## Control of density in LiCl (rock salt) by biaxial strain in the (110) plane

Problem: determine the biaxial strain in the (110) plane that gives LiCl (rock salt) a density of 2.195 g/cm³ ± 0.009 g/cm³. Method: r2SCAN, as run in GPAW. For this question, the available settings are -3, -1.5, 0, +1.5 and +3 % only.

Starting at 0 %, the calculation gives 2.101 g/cm³.

Result so far: too low. Physical basis for the next step: stretching a crystal usually lowers its density. Next setting: -1.5 %, giving 2.147 g/cm³.

From a linear estimate based on the last two runs, the target should be reached at roughly -3.1 %. The nearest available setting is -3 %, so the next run is made there. It gives 2.193 g/cm³.

The target is reached within the tolerance after three runs, and the search ends here.